Using PET-OMat-S in UPET, we calculate the lattice parameter c of ZnGaAsS (R3m) at several settings of the share of As replaced by Sb, looking for the one that gives 19.6211 Å within 0.0400 Å. Runs are available at 0, 33.3, 66.7 and 100 % and at no other settings.

To begin, we try 0 %. The result is 19.4059 Å.

The value from the first run, made at the end of the range, is too low. The remaining settings all lie on one side, so 66.7 % comes next. It yields 19.8893 Å.

The straight line through our last two points crosses the target near 30 %. Running at 33.3 %, the closest setting, gives 19.6386 Å.

This is within the tolerance of the target, so the search ends here after three runs.